Which biaxial strain in the (001) plane gives TiO2 (I4_1/amd) a maximum zone-centre phonon frequency without LO shift of 747.7 cm⁻¹, allowing 6.0 cm⁻¹? The answer comes from calculations with Buckingham, run in LAMMPS 22 Jul 2025. Runs can only be done at 0, +1, +2 and +3 %. Nothing in between is available.

The first run, at 0 %, gives 825.3 cm⁻¹. With the first run at an extreme setting giving too high a value, there was only one way to go, and +2 % was run next, giving 746.5 cm⁻¹. The target of 747.7 cm⁻¹ is met within the tolerance, and the search finishes after two runs.